This search went through 12 bismuth-doped crystals to find one with a change in volume per atom of 5.201 %, within 0.200 %, with the change in volume per atom obtained for each candidate in turn from PBE calculations in VASP 6.6.1. Earlier calculations had given the distance to the site's neighbours for every candidate. The values were as follows.

| candidate | crystal structure | defect | mean distance to neighbours (Å) |
|---|---|---|---|
| SnPb2O4 | P4_2/mbc | Bi-doped, cell of 28 atoms | 2.27 |
| GeSnO4 | P2/c | Bi-doped, cell of 24 atoms | 2.18 |
| HgCdTe2 | P-4m2 | Bi-doped, cell of 32 atoms | 3.07 |
| CdPb2SeS2 | P3m1 | Bi-doped, cell of 24 atoms | 2.92 |
| PtSnSe | P2_13 | Bi-doped, cell of 24 atoms | 2.74 |
| ZnTe | zinc blende | Bi-doped, cell of 32 atoms | 2.68 |
| Cd5Te4S | R3m | Bi-doped, cell of 30 atoms | 2.87 |
| Sb4Te3Se3 | P-1 | Bi-doped, cell of 30 atoms | 3.04 |
| Si2GeSn | R3m | Bi-doped, cell of 28 atoms | 2.81 |
| Ba2SrTi3O9 | P3m1 | Bi-doped, cell of 30 atoms | 2.16 |
| SrGaSnH | P3m1 | Bi-doped, cell of 36 atoms | 2.82 |
| FeSe | NiAs type | Bi-doped, cell of 32 atoms | 2.76 |

For bismuth-doped crystals, earlier results had shown that the distance to the site's neighbours and the change in volume per atom mostly moved in opposite directions, with a larger distance to the site's neighbours giving a smaller change in volume per atom. We relied on this when choosing.

The calculation for the first candidate, Bi-doped CdPb2SeS2, gave 1.948 %. With the result too low, we chose Bi-doped SnPb2O4, whose distance to the site's neighbours of 2.27 Å was smaller. Its calculation gave 3.125 %. That was too low, so a crystal with a smaller distance to the site's neighbours came next: Bi-doped Ba2SrTi3O9, whose distance to the site's neighbours was 2.16 Å. It gave 5.099 %. This was the crystal in question, found after three runs.